### Required biaxial strain in the (10-10) plane for a given volume per atom of Al11InO17 (P6_3/mmc)

For Al11InO17 (P6_3/mmc) I looked for the biaxial strain in the (10-10) plane that gives a volume per atom of 10.965 Å³, accepting a deviation of up to 0.030 Å³. The calculations were done with PBEsol in the unnamed code. I can run the calculation at -1, 0, +1 and +2 % and at no other setting.

At -1 % the result is 10.609 Å³. Status: the value is too low. From physics, stretching a crystal usually gives it more volume. I therefore ran 0 % next, which returned 10.757 Å³. A straight line through the last two runs reaches the target at about +1.4 %. The nearest available setting is +1 %, which gives 10.907 Å³. Since the change went the right way but fell short, the next setting is +2 %, further along. Result: 11.060 Å³. The search ends without a match. Between the neighbouring settings +1 % and +2 % the result crosses 10.965 Å³, but neither run is within tolerance. I record +1 % as the closest, with 10.907 Å³, and estimate by straight-line interpolation that 10.965 Å³ would be reached at about +1.4 %.